The aim is to find, among 15 crystals that contain arsenic, one with an effective hole mass of 0.087 mₑ within 0.020 mₑ. Candidates are calculated one by one using rSCAN in GPAW 26.7.0. Structural relaxation was carried out separately, using r2SCAN, before the properties were calculated. The band gap of each candidate is known from earlier calculations and is listed below.

| candidate | band gap (eV) |
|---|---|
| Al2BAsP2 (I-4m2) | 1.00 |
| Ga4SbAs3 (Pmm2) | 0.49 |
| Ga4In2As3P3 (Cm) | 0.92 |
| Al2CuAsSe2 (I-4m2) | 1.13 |
| Al6GaAs6P (Cm) | 1.76 |
| Ag3AsO3 (R3c) | 2.09 |
| Al6As5P (Pm) | 1.69 |
| Al5As3P2 (Imm2) | 1.67 |
| In5As3P2 (Imm2) | 0.35 |
| KSnAs (P6_3mc) | 0.63 |
| AlGaIn2As4 (P-42m) | 0.71 |
| Al6GaAs6N (Cm) | 1.05 |
| Al2Ga6AsP7 (P3m1) | 1.62 |
| Al4Cu2AsPSe4 (C222) | 1.21 |
| Ga5As3P2 (Imm2) | 1.44 |

The search draws on a trend seen in earlier results for crystals that contain arsenic, where a larger band gap mostly comes with a larger effective hole mass.

The first candidate is KSnAs, with a calculated effective hole mass of 0.354 mₑ. Too high. The next choice is In5As3P2, whose band gap of 0.35 eV is smaller, and it yields 0.074 mₑ. This crystal meets the target of 0.087 mₑ, which concludes the search after two runs.